Finding the biaxial strain in the (001) plane that gives MgZnO2 (P4/mmm) the density we want

Our goal here is a density of 5.29 g/cm³ for MgZnO2 (P4/mmm), within 0.01 g/cm³. We vary the biaxial strain in the (001) plane and calculate each setting with PBEsol in GPAW. Here the calculations cover -1.2, 0, +1.2 and +2.4 % and no other settings.

Running first at +1.2 %, we get 5.21 g/cm³.
Right now we are too low. Here the physics helps: stretching a crystal usually lowers its density. That points us to 0 %, which gives 5.29 g/cm³.
This one lands close enough to 5.29 g/cm³, inside the tolerance, and the search ends.